Among 14 crystals that contain barium, we look for a mean nearest-neighbour distance of 3.2045 Å within 0.0500 Å, calculating one candidate after another with HISS in the unnamed code. The known mean atomic mass of all candidates is listed in the following table.

| candidate | structure | mean atomic mass (u) |
|---|---|---|
| BaCo2O3 | Cmmm | 50.5 |
| BaSi2 | CdI2 type | 64.5 |
| BaCa7Pb16 | Pm | 155.5 |
| BaS3 | P-42_1m | 58.4 |
| BaPb2 | CdI2 type | 183.9 |
| BaMgSi3 | I-4m2 | 49.2 |
| BaSr3O4 | Pm-3m | 58.0 |
| BaPb2 | Pnma | 183.9 |
| BaO | P6_3/mmc | 76.7 |
| CsBaBr3 | Pnma | 102.0 |
| Ba2GeO4 | I4/mmm | 58.8 |
| BaMgAl3 | I-4m2 | 48.5 |
| Ba2SrRuO6 | R-3 | 55.9 |
| BaNiS3 | P6_3/mmc | 58.4 |

Candidates are chosen using a trend seen in earlier results for crystals that contain barium. Those with a higher mean atomic mass mostly show a larger mean nearest-neighbour distance.

First, BaMgAl3: the result is 2.8989 Å. The value is short of the target, so we pick BaO, whose mean atomic mass is higher at 76.7 u. The calculation gives 2.6094 Å. Against the rule of thumb, BaO took the value further from the target. The mean atomic mass alone does not decide the outcome, and we go on. Since the value is below the target, we turn to BaCa7Pb16, with a higher mean atomic mass of 155.5 u. It returns 3.2001 Å. That meets the target of 3.2045 Å within the tolerance. The search ends here, after three runs.